Target density: 8.6 g/cm³, within 0.1 g/cm³. Candidates: 15 crystals that contain tungsten. Calculated one by one, PET-MAD-S 1.6+D3(BJ), UPET 0.3.1. Candidates and their mean atomic mass, known in advance:

```
candidate,structure,mean atomic mass (u)
Cu2WSe2S2,Cmm2,76.14
W2Se3S,P2/m,106.11
W3MoS8,Pmm2,75.33
Ca3WO6,R-3,40.01
WMoSe2S2,P3m1,83.64
Sr2CaWO6,Fm-3m,49.52
W3TeS5,Cm,93.27
WMoS4,P-3m1,68.01
WSeS,Pm,98.29
WMoSe3S,Pm,91.46
W2SeS3,P2_1/m,90.47
W3SeS5,Cm,87.87
W4Se5S3,Cm,102.20
WMoTeSe3,P3m1,107.38
Ga3In3WO12,R3,48.92
```

Earlier results on crystals that contain tungsten: mean atomic mass and density mostly rise together. A higher mean atomic mass usually means a higher density. This guides which candidate to try.

1. Run 1 is Sr2CaWO6. Its density comes out at 5.9 g/cm³.
2. Too low a result points to a higher mean atomic mass, and WSeS, at 98.29 u, is calculated next, yielding 8.4 g/cm³.
3. Linear estimate for mean atomic mass: 102.19 u. W4Se5S3 is closest among those left, with 102.20 u. Value 8.6 g/cm³.

That matches the target of 8.6 g/cm³. This is the crystal we looked for.